### Picking a candidate from crystals of space group P-4m2 with a given longitudinal speed of sound

Out of 13 crystals of space group P-4m2, the goal is one with a longitudinal speed of sound of 3.80 km/s, within 0.10 km/s. Candidates are calculated one after another with MACE-MPA-0 in MACE. The volume per atom of every candidate is available from previous calculations, listed below.

| candidate | volume per atom (Å³) |
|---|---|
| Al2Ga2Sb3As | 28.3 |
| Al2AsP | 21.9 |
| Al2GaIn3As6 | 26.5 |
| TiCo8Mo3 | 12.2 |
| SiGeSn2 | 27.8 |
| Ti2MnAl2FePt2 | 13.8 |
| InAlSb2 | 32.8 |
| ZnCoTe2 | 27.0 |
| TiTa3Co8 | 12.7 |
| GeSn2C | 22.3 |
| Mg3CdO4 | 13.3 |
| CrFe2Co2Ni7 | 11.2 |
| Al3CuP2Se2 | 21.5 |

For crystals of space group P-4m2, previous results suggest that the volume per atom and the longitudinal speed of sound tend to move in opposite directions. So a candidate with a larger volume per atom is likely to have a lower longitudinal speed of sound. First up is Al2AsP, with a longitudinal speed of sound of 6.95 km/s. We are above the target, so I chose InAlSb2, which has a larger volume per atom (32.8 Å³). The calculation gives 3.87 km/s. So this crystal is the one, found after two runs.